We asked at which biaxial strain in the (100) plane the mean nearest-neighbour distance of Ga8Sb3As2P3 (Pm) reaches 2.484 Å, to within 0.002 Å, and answered this with PBE calculations in VASP 6.6.1. The setting can take only the values -1.2, 0, +1.2 and +2.4 %, and no other values were available for the calculations.

We started at 0 %, which gives 2.468 Å. Our value is too low. We know that stretching a crystal usually moves its atoms apart, so the next setting to try is +2.4 %, and it yields 2.498 Å.

The linear estimate based on the last two runs is about +1.3 %. At +1.2 %, the nearest setting available, the result is 2.484 Å. That result lies within the tolerance, so the search stops after three runs.